The minimum direct gap across crystals that contain zinc and the search for a chosen value

Calculations with PBEsol in the unnamed plane-wave code are used to search 13 crystals that contain zinc for one whose minimum direct gap comes to 0.897 eV, allowing a deviation of 0.100 eV, with one candidate calculated at a time.

For each of the candidates, the mean nearest-neighbour distance is known from previous calculations, as summarised in the table that follows.

<table>
<tr><th>candidate</th><th>mean nearest-neighbour distance (Å)</th></tr>
<tr><td>MgZnHgTe3 (Imm2)</td><td>2.72</td></tr>
<tr><td>ZnGa2S4 (I-42m)</td><td>2.30</td></tr>
<tr><td>MgZn4Se4S (R3m)</td><td>2.42</td></tr>
<tr><td>Zn3CdS4 (Pmm2)</td><td>2.34</td></tr>
<tr><td>Zr2ZnPbS6 (Pmm2)</td><td>2.40</td></tr>
<tr><td>Zn2Cd2Te3Se (C2)</td><td>2.57</td></tr>
<tr><td>Zn2HgS3 (I2_12_12_1)</td><td>2.39</td></tr>
<tr><td>MgZn4O5 (I-4m2)</td><td>1.97</td></tr>
<tr><td>Mg2Zn2CdS5 (R3m)</td><td>2.38</td></tr>
<tr><td>ZnCdGe2O6 (R3)</td><td>1.93</td></tr>
<tr><td>ZrZnO3 (R-3)</td><td>2.03</td></tr>
<tr><td>ZnCdTe2 (P3m1)</td><td>2.70</td></tr>
<tr><td>ZnAl2O4 (spinel)</td><td>1.92</td></tr>
</table>

Previous results for crystals that contain zinc suggest an opposing trend: where the mean nearest-neighbour distance is larger, the minimum direct gap is mostly smaller, and the search draws on this.

1. The search opens with ZrZnO3, for which the minimum direct gap comes to 3.971 eV.
2. Since this is too high, a crystal with a larger mean nearest-neighbour distance is taken next: MgZnHgTe3, with a mean nearest-neighbour distance of 2.72 Å, which gives 0.673 eV.
3. From a straight line through the last two results, the target should correspond to a mean nearest-neighbour distance of roughly 2.67 Å, and the nearest remaining candidate, ZnCdTe2 (P3m1) with 2.70 Å, gives 0.732 eV.
4. Because the value is below the target, Zn2Cd2Te3Se is tried next, since its mean nearest-neighbour distance of 2.57 Å is smaller. It returns 0.766 eV.
5. Since this is too low, a crystal with a smaller mean nearest-neighbour distance is taken next: Zr2ZnPbS6, with a mean nearest-neighbour distance of 2.40 Å, which gives 1.664 eV.
6. The result is too high, so a candidate with a larger mean nearest-neighbour distance is needed, and MgZn4Se4S, at 2.42 Å, gives 1.373 eV.

Across the six runs carried out, no crystal met the requirement. The guiding rule and the values already obtained indicate that the desired mean nearest-neighbour distance should lie between 2.42 Å and 2.57 Å, and because none of the untried candidates falls inside these bounds, the search was brought to an end. The nearest value was found for Zn2Cd2Te3Se, namely 0.766 eV.